### Screening crystals that contain germanium for a specified band gap

Calculations with LDA in PySCF 2.15.1 are used to find, among 11 crystals that contain germanium, one whose band gap equals 2.071 eV within 0.080 eV. One candidate is calculated at a time. Prior to these calculations, all structures had been relaxed using PBE. For every candidate, the mean atomic mass is available in advance, as shown here.

<table>
<tr><th>candidate</th><th>mean atomic mass (u)</th></tr>
<tr><td>Si5Ge3 (P-43m)</td><td>45</td></tr>
<tr><td>Hg4GeSnSe8 (C2)</td><td>116</td></tr>
<tr><td>Si7GeC8 (P3m1)</td><td>23</td></tr>
<tr><td>Ge3N4 (P6_3/m)</td><td>39</td></tr>
<tr><td>HfGeO4 (P-4m2)</td><td>53</td></tr>
<tr><td>Si7Ge (P-43m)</td><td>34</td></tr>
<tr><td>TiSi2GeN4O2 (P1)</td><td>26</td></tr>
<tr><td>GeSn4Te4Se (R3m)</td><td>114</td></tr>
<tr><td>VFeCoGe (F-43m)</td><td>60</td></tr>
<tr><td>Ge2SnTe3 (Cm)</td><td>108</td></tr>
<tr><td>CeYCu4Si2Ge2 (P4mm)</td><td>68</td></tr>
</table>

For crystals that contain germanium, earlier results indicate that mean atomic mass and band gap mostly move in opposite directions. Candidates with a higher mean atomic mass are therefore expected to have a smaller band gap.

The search starts with CeYCu4Si2Ge2, which gives 0.000 eV. Since the result is below target, Si7GeC8 is chosen for its lower mean atomic mass of 23 u. It gives 2.041 eV. As the result falls within the tolerance, this crystal is the one the search was for.